This search looks for the biaxial strain in the (11-20) plane that gives Zn2SeS (P3m1) a mean nearest-neighbour distance of 2.388 Å, allowing 0.002 Å. All runs are done in VASP 6.6.1 with r2SCAN. For this search, runs are limited to 0, +1, +2 and +3 %.

The first run, at 0 %, gives 2.369 Å.

So far the result is too low. It is known that stretching a crystal usually moves its atoms apart. The next setting is therefore +1 %, and it yields 2.379 Å.

A straight line through the two latest results gives about +1.9 %. The nearest setting that can be used is +2 %. It gives 2.389 Å.

The value is within the tolerance. The search ends.